Which of 11 crystals that contain mercury has a maximum zone-centre phonon frequency without LO shift of 272 cm⁻¹, within 20 cm⁻¹? The maximum zone-centre phonon frequency without LO shift is calculated with PET-OMat-S in UPET, one candidate at a time.

Before starting, look at the volume per atom of the candidates, which earlier calculations provide:

| candidate | structure | volume per atom (Å³) |
|---|---|---|
| CdHgTeS | P2 | 28.305 |
| MgCdHg3Te5 | Imm2 | 36.327 |
| MgCdHg3S5 | Imm2 | 25.968 |
| Ba4HgSnS6 | P-3m1 | 30.002 |
| ZnCd2Hg2Te5 | Imm2 | 35.134 |
| Ba2CdHgO4 | P4/mmm | 21.754 |
| BeHgS2 | P3m1 | 20.020 |
| Cd5HgS6 | P3m1 | 26.313 |
| HgCdTe2 | P3m1 | 36.688 |
| HgCdSe2 | R3m | 30.360 |
| GdZnHgPt | F-43m | 20.586 |

To pick the next candidate, we use a trend seen in earlier results for crystals that contain mercury: a larger volume per atom mostly comes with a lower maximum zone-centre phonon frequency without LO shift.

We start with MgCdHg3Te5. Its maximum zone-centre phonon frequency without LO shift comes out as 250 cm⁻¹. The result is too low, so the search moves to a smaller volume per atom. For ZnCd2Hg2Te5, with 35.134 Å³, the value is 165 cm⁻¹. Against the rule of thumb, ZnCd2Hg2Te5 takes the result further from the target. Clearly volume per atom is not the only factor, and the search continues. With the value below the target, HgCdSe2 is chosen for its smaller volume per atom of 30.360 Å³. It yields 168 cm⁻¹. Since the result is too low, we pick a crystal with a smaller volume per atom, namely Cd5HgS6 (26.313 Å³), and get 280 cm⁻¹. That is within the tolerance, so this crystal is the answer, found after four runs.